The search varies the pressure until the lattice parameter c of MgZnAsF (P3m1) matches 4.4793 Å within 0.0040 Å, using PBEsol in the unnamed code. Runs are possible at 0, 2, 4 and 6 GPa only.

Starting at 2 GPa, the calculation gives 4.4714 Å.

So far the result is too low, and pressure usually shortens the lattice parameters. The next run therefore uses 0 GPa and yields 4.4910 Å. No available setting meets the target of 4.4793 Å. It lies between the results for the neighbouring settings 0 GPa and 2 GPa, neither of which comes close enough. The nearer one, 2 GPa, gives 4.4714 Å, and linear interpolation places the target near 1.2 GPa.